Matching a target mean nearest-neighbour distance within a set of crystals that contain aluminium

Our question is which of 11 crystals that contain aluminium has a mean nearest-neighbour distance of 1.875 Å, allowing a tolerance of 0.040 Å. We calculate the mean nearest-neighbour distance with PBE+D3(BJ) in VASP 6.6.1, one candidate after another.

The table below gives the mean atomic mass of each candidate, a value we already know before the search begins.

```
candidate           mean atomic mass (u)
AlAsTe2Se2 (P-6m2)                    86
AlIn2Te2S2 (P3m1)                     82
AlAuPCl (R3m)                         73
Al2SiPbO6 (P-3m1)                     39
Al2BiSb (P4mm)                        96
AlGa2N3 (P-6m2)                       35
Al4Te3Se3 (P2/m)                      73
AlP5N6 (P-6m2)                        22
LiAlBr4 (Cmmm)                        59
AlCuSeO (Pmm2)                        46
GdAlO3 (P3m1)                         46
```

To choose among the candidates, we rely on earlier results for crystals that contain aluminium. In those, a higher mean atomic mass has mostly been accompanied by a larger mean nearest-neighbour distance.

Our first choice is AlCuSeO. Its mean nearest-neighbour distance turns out to be 2.035 Å. Since the result is too high, the next candidate should have a lower mean atomic mass. AlGa2N3, at 35 u, gives 1.832 Å. A linear estimate from the last two results gives a mean atomic mass of about 37 u. The closest remaining candidate is Al2SiPbO6, at 39 u. The result is 1.867 Å. With this result we have found the crystal we were after, and no further calculations are needed. In total, the search for 1.875 Å took three runs.